Search among crystals of space group Pm-3m that contain oxygen for a prescribed mean nearest-neighbour distance

From a set of 12 crystals of space group Pm-3m that contain oxygen, a crystal with a mean nearest-neighbour distance of 2.1109 Å, within 0.0200 Å, is to be found by successive MACE-MPA-0 calculations with MACE.

The mean atomic mass of each candidate, known beforehand, is listed below.

| candidate | mean atomic mass (u) |
|---|---|
| Ag3IO | 93.30 |
| Ba3SrO4 | 70.45 |
| Ca3SnO | 50.99 |
| Eu3CoO4 | 72.35 |
| Zr3VO8 | 37.72 |
| BaCd3O4 | 67.32 |
| ZrHf3O8 | 62.89 |
| Yb4SO3 | 96.53 |
| Zr3TiO8 | 37.46 |
| Mg3CuO4 | 25.06 |
| Cd4S3O | 70.23 |
| Hf3SnO8 | 65.18 |

The choice of candidates is guided by earlier results for crystals of space group Pm-3m that contain oxygen, in which those with a higher mean atomic mass mostly show a larger mean nearest-neighbour distance.

For Ba3SrO4, chosen as the starting candidate, the mean nearest-neighbour distance is found to be 2.7532 Å.

As the result is too high, Mg3CuO4 is calculated next, its mean atomic mass of 25.06 u being lower. It yields 2.1247 Å.

The target of 2.1109 Å is thus met by this crystal, and no further candidates were examined.